**Results of the Debye temperature search over crystals that contain palladium**

To find which of 11 crystals that contain palladium reaches a Debye temperature of 325.84 K (within 6.00 K), I calculated candidates one after the other using rev-vdW-DF2 in CP2K 2026.2.

Here are the known values of the mean atomic mass for all the candidates.

```json
[
  {"candidate": "Sc2ZnPd", "structure": "Heusler", "mean atomic mass (u)": 65},
  {"candidate": "YPd3", "structure": "Cu3Au type", "mean atomic mass (u)": 102},
  {"candidate": "TaPd3", "structure": "Cu3Au type", "mean atomic mass (u)": 125},
  {"candidate": "BaPd2P2", "structure": "I4/mmm", "mean atomic mass (u)": 82},
  {"candidate": "Pd3Sn", "structure": "Cu3Au type", "mean atomic mass (u)": 109},
  {"candidate": "Pd3Pb", "structure": "Cu3Au type", "mean atomic mass (u)": 132},
  {"candidate": "LuPd3", "structure": "Cu3Au type", "mean atomic mass (u)": 124},
  {"candidate": "LaPd3", "structure": "Cu3Au type", "mean atomic mass (u)": 115},
  {"candidate": "PdPb", "structure": "NiAs type", "mean atomic mass (u)": 157},
  {"candidate": "CsRbPdIBr5", "structure": "Imm2", "mean atomic mass (u)": 95},
  {"candidate": "ZrPd3", "structure": "Cu3Au type", "mean atomic mass (u)": 103}
]
```

To choose, I relied on what earlier results show for crystals that contain palladium: where the mean atomic mass is higher, the Debye temperature is mostly lower.

The first candidate was TaPd3, and its Debye temperature came out as 277.32 K.

Since the result was too low, I moved to a crystal with a lower mean atomic mass, Pd3Sn (109 u), and got 295.30 K.

Drawing a straight line through the last two points suggests a mean atomic mass of roughly 82 u. The closest remaining candidate is BaPd2P2, at 82 u, which gave 308.70 K.

To bring the value up, I chose Sc2ZnPd, with a lower mean atomic mass of 65 u, and it gave 326.33 K.

That puts it within the tolerance, so I stopped the search with this crystal.